## Identification of a crystal with a target shear modulus among crystals that contain oxygen

The aim was to find which of 9 crystals that contain oxygen has a shear modulus of 72.4 GPa to within 5.0 GPa. Candidates were calculated one after another with CP2K 2026.2 at the revPBE+D3(BJ) level.

The volume per atom of each candidate, as known from earlier calculations, is listed in the following table.

\begin{tabular}{lrr}
\hline
candidate & structure & volume per atom (Å³) \\
\hline
BaCa2PbO & P4/mmm & 26.615 \\
Ba2CaPbO & P4/mmm & 30.195 \\
SiO2 & I4\_1/amd & 8.576 \\
MgO & rock salt & 9.421 \\
AgIO4 & I-42m & 16.636 \\
SiO2 & rutile & 7.824 \\
Mg2GeSnO6 & R3 & 10.745 \\
ZnO & wurtzite & 12.184 \\
AlInO3 & R32 & 10.720 \\
\hline
\end{tabular}

Earlier results for crystals that contain oxygen show that those with a larger volume per atom mostly have a lower shear modulus. This trend was used to guide the choice of candidates.

The search was started with AgIO4, giving 7.0 GPa.

Since the value fell short of the target, MgO, with a smaller volume per atom of 9.421 Å³, was calculated next, yielding 136.2 GPa.

According to a linear estimate, the target corresponded to a volume per atom of about 12.984 Å³. The next candidate was ZnO (12.184 Å³), which gave 36.4 GPa.

Fitting a straight line to the last two results pointed to a volume per atom of about 11.187 Å³. Next was Mg2GeSnO6, with 10.745 Å³, the nearest available. Result: 88.2 GPa.

The search was ended without a match after four runs. From the results obtained and the rule used to guide the search, the wanted crystal would be expected to have a volume per atom between 10.745 Å³ and 12.184 Å³, but none of the untried candidates falls within this interval. The closest value was found for Mg2GeSnO6, at 88.2 GPa.